### Searching crystals of space group R3m for a target bulk modulus

This record follows a search through 11 crystals of space group R3m for a bulk modulus of 63.99 GPa, within 2.00 GPa. Each candidate is calculated in turn with PBE+D3(BJ), using CP2K 2026.2. The table below lists the mean nearest-neighbour distance of each candidate, taken from earlier calculations.

```
candidate   mean nearest-neighbour distance (Å)
AlGaIn2Sb4                                2.725
Cd2AsCl                                   2.625
ZnHgS2                                    2.392
GaInSb2                                   2.715
CdSnBiP                                   2.634
HgZnTe2                                   2.700
CdSnSbP                                   2.605
CdSnAsP                                   2.549
Al2AsP                                    2.387
Al4AsP3                                   2.371
GaInAsP                                   2.484
```

For crystals of space group R3m, earlier results suggest that a larger mean nearest-neighbour distance usually comes with a lower bulk modulus, and the search follows this.

1. For the first candidate, AlGaIn2Sb4, the bulk modulus comes out as 45.60 GPa.
2. Since the value falls short of the target, CdSnSbP was taken next because of its smaller mean nearest-neighbour distance of 2.605 Å. The result is 44.50 GPa.
3. The result for CdSnSbP moved away from the target, against the rule of thumb, so the mean nearest-neighbour distance is not all that counts. The search continues. Since the value falls short of the target, GaInAsP was taken next because of its smaller mean nearest-neighbour distance of 2.484 Å. The result is 65.55 GPa.

The search therefore ends with this crystal.